## Searching among crystals with the spinel structure for a target bulk modulus

Here we search 11 crystals with the spinel structure for a bulk modulus of 168 GPa within 4 GPa. We run SevenNet-0 calculations in SevenNet, one candidate after the other.

Before starting, it helps to look at what is already known. The mean nearest-neighbour distance of each candidate has been calculated before and is given below.

```
candidate  mean nearest-neighbour distance (Å)
ZnGa2O4                                  2.009
La2CdS4                                  2.724
ZnAl2S4                                  2.376
ZnAl2O4                                  1.939
MgAl2O4                                  1.941
Sc2CdO4                                  2.149
Cr2NiS4                                  2.239
Sc2ZnO4                                  2.077
ZnIn2O4                                  2.101
In2FeO4                                  2.117
MgAl2S4                                  2.430
```

Earlier results for crystals with the spinel structure show that those with a larger mean nearest-neighbour distance mostly have a lower bulk modulus. We use this to guide the choice.

1. We start with In2FeO4. Its bulk modulus is 127 GPa.
2. Too low. We therefore choose ZnAl2O4, with a smaller mean nearest-neighbour distance of 1.939 Å, and obtain 186 GPa.
3. Fitting a straight line through the last two points, we aim for a mean nearest-neighbour distance of about 1.993 Å. That leads us to ZnGa2O4 (2.009 Å), which gives 165 GPa.

This crystal is the one we were looking for, since its result lies within the tolerance of the target.